Which pressure gives Rh (fcc) the wanted volume per atom

The aim is to find the pressure at which Rh (fcc) has a volume per atom of 14.17 Å³, to within 0.04 Å³. Calculations use GFN1-xTB in tblite 0.8.0. Calculations can be done at 0, 3, 6 and 12 GPa only, which sets the resolution of the answer.

We start at 0 GPa and obtain 14.25 Å³. The current result is too high, and pressure lowers the volume per atom. The search accordingly continues with 3 GPa and obtains 14.04 Å³. Between the neighbouring settings 0 GPa and 3 GPa, the result passes 14.17 Å³, but neither setting lands within the tolerance. The best available is 0 GPa, which gives 14.25 Å³. Interpolating linearly between the two results gives an estimate of about 1.1 GPa.